For Cu2O (Pn-3m), the aim is a minimum direct gap of 0.63 eV, within 0.01 eV. The question is what pressure gets there, and PW91 calculations in FLEUR MaX-R8.1 answer it. These values rest on structures that had already been relaxed with a different method, PBE. Runs are possible at 0, 2.5, 5 and 7.5 GPa, and at no other settings.

Starting at 2.5 GPa, the calculation gives 0.54 eV.

With the value too low and no direction yet known, the next calculation goes to 7.5 GPa. It returns 0.63 eV. That meets the target within the tolerance, so no further runs are needed.